Which of the crystals that contain sulfur has the wanted effective hole mass

We look for an effective hole mass of 0.81 mₑ, within 0.06 mₑ, among 15 crystals that contain sulfur. Each candidate gets its own PBE calculation in VASP 6.6.1.

The table lists the band gap of each candidate from earlier calculations.

| candidate | band gap (eV) |
|---|---|
| Si3GeC2S2O2 (P1) | 2.322 |
| Ga4Te2SeS (Pm) | 0.796 |
| Zn3Pb5SeS7 (P3m1) | 0.765 |
| Mn2SO (R-3m) | 0.559 |
| NaNbS3 (R3c) | 0.922 |
| Ga4TeSeS2 (Pm) | 1.008 |
| Pb4Te2SeS (Fmmm) | 0.442 |
| Mg2Pb3Se2S3 (R3m) | 0.362 |
| CdSiCS (P3m1) | 0.642 |
| Zn4Te2SeS (Pmm2) | 0.866 |
| HfAu2S3 (Cc) | 2.147 |
| MgCd2SnS4 (Pmm2) | 1.186 |
| Ge3SnSe2S2 (Imm2) | 0.471 |
| ZrHfSn2S8 (C2/m) | 0.324 |
| Pb5Te4S (I4/mmm) | 0.489 |

Earlier work on crystals that contain sulfur links band gap to effective hole mass. A larger band gap mostly comes with a larger effective hole mass. The choice of candidates follows this.

We start with MgCd2SnS4, which gives 0.89 mₑ. Too high. Next comes Ga4TeSeS2, whose band gap is smaller at 1.008 eV. Its result is 0.81 mₑ. This crystal is the one we were looking for. The search ends after two runs.